### Identifying a crystal with a specified maximum zone-centre phonon frequency without LO shift among crystals that contain oxygen

Among 13 crystals that contain oxygen, we searched for one with a maximum zone-centre phonon frequency without LO shift of 1038.13 cm⁻¹ to within 20.00 cm⁻¹. Each candidate was calculated in turn with CHGNet 0.3.0 as implemented in the chgnet package. Earlier calculations provide the mean nearest-neighbour distance for every candidate. These values are given in the following table.

\begin{tabular}{lr}
\hline
candidate & mean nearest-neighbour distance (Å) \\
\hline
TiO2 (P6\_222) & 1.8244 \\
Al2MoO6 (P4\_2/mnm) & 1.9234 \\
Sn6O (P-31m) & 2.5150 \\
Ca2VInO6 (P2\_1/c) & 2.0274 \\
HfWO5 (Pmma) & 1.9418 \\
ZrSiGeO6 (P2) & 1.7072 \\
MgCuO2 (P3m1) & 1.9703 \\
Sr3ZrHfO7 (I4mm) & 2.2062 \\
La2LuAlO6 (P4/mmm) & 2.1026 \\
Nb3MoO6 (R3) & 2.1214 \\
FeNi2O3 (P-3m1) & 2.1286 \\
RbKPt2O3 (R-3m) & 2.2945 \\
NiBiO3 (R3m) & 2.0038 \\
\hline
\end{tabular}

Among crystals that contain oxygen, a larger mean nearest-neighbour distance mostly goes with a lower maximum zone-centre phonon frequency without LO shift, according to earlier results. We use this to guide the search.

For the first candidate, Sr3ZrHfO7, the maximum zone-centre phonon frequency without LO shift came out as 676.32 cm⁻¹. The last result fell short of the target. We therefore moved to a smaller mean nearest-neighbour distance and calculated Al2MoO6 (1.9234 Å), obtaining 742.92 cm⁻¹. The value was too low. The next candidate, ZrSiGeO6, has a smaller mean nearest-neighbour distance of 1.7072 Å, and it gave 1027.23 cm⁻¹. It is therefore the crystal that was looked for. The search required three runs.